**Finding the strain along [100] under uniaxial stress that gives Si2GeO6 (C222) a wanted uniaxial stress**

For Si2GeO6 (C222) I look for the strain along [100] under uniaxial stress that brings the uniaxial stress to −1.2 GPa within 0.1 GPa. The runs are MACE-MPA-0 calculations done in MACE. I can only run calculations at the following settings: -1, -0.5, +0.5 and +1 %.

A first calculation at +0.5 % yields 0.6 GPa. I next try −0.5 %, because the current value is too high and more stretching needs more tensile stress. The run gives −0.6 GPa. A straight line through the last two runs reaches the target at about −1.00 %. The nearest setting available is −1 %, which gives −1.2 GPa. This meets the target of −1.2 GPa within the tolerance, so no further run is needed.

The table below gathers every run from this entry, in the order I carried them out.

\begin{tabular}{lr}
\hline
strain (\%) & uniaxial stress (GPa) \\
\hline
0.5 & 0.6 \\
-0.5 & -0.6 \\
-1 & -1.2 \\
\hline
\end{tabular}